**Finding the pressure that gives CuSe (P6_3/mmc) a chosen volume per atom**

The question was at which pressure the volume per atom of CuSe (P6_3/mmc) reached 18.10 Å³, within 0.09 Å³. We answered it with PET-OMAD-S calculations in UPET. Runs were possible only at 0, 3, 6 and 9 GPa.

The search began at 0 GPa, which gave 19.37 Å³. The current value was too high. The next step followed from the fact that pressure lowers the volume per atom. We chose 6 GPa. It gave 18.11 Å³. This lay within the tolerance of the target, so we stopped.